Exercise: choosing from crystals of three elements by effective hole mass

The exercise asked which of 12 crystals of three elements had an effective hole mass of 0.318 mₑ, within 0.030 mₑ. The effective hole mass was calculated with PBE+D3(BJ) in PySCF, one candidate at a time. All crystal structures had been relaxed beforehand with PBEsol. Before the search, we gathered the band gap of each candidate from earlier calculations:

| candidate | band gap (eV) |
|---|---|
| Cs2IBr (Pmmm) | 3.85 |
| In4AsP3 (Cm) | 0.34 |
| Al4Sb3As (P-43m) | 0.77 |
| Al2AsP (R3m) | 1.42 |
| GaAl3As4 (P-4m2) | 1.49 |
| Li8Se3O (Pm-3m) | 2.49 |
| Sr4Te3S (Pm-3m) | 1.96 |
| Al4SbAs3 (P-43m) | 0.79 |
| Li4SeS (R-3m) | 3.39 |
| Cs2IBr (P4/mmm) | 4.11 |
| AgAu3O2 (R-3m) | 0.78 |
| AlBAs2 (P-4m2) | 0.68 |

Earlier data on crystals of three elements showed a larger band gap mostly paired with a larger effective hole mass. The next candidate was chosen with this in mind. We began with Al4Sb3As and obtained 0.184 mₑ. The last value fell short of the target, so Al2AsP, with its larger band gap of 1.42 eV, was calculated next, giving 0.283 mₑ. A straight line through the last two results put the target at a band gap of about 1.65 eV. Of the remaining candidates, GaAl3As4 came nearest, at 1.49 eV, and gave 0.201 mₑ. The result for GaAl3As4 moved away from the target, against the rule of thumb, so band gap was not all that counted. The search went on. Since the value was below the target, the search moved to a larger band gap with Sr4Te3S, at 1.96 eV, which gave 0.313 mₑ. With the value inside the tolerance around the target of 0.318 mₑ, this crystal was the answer, found after four runs.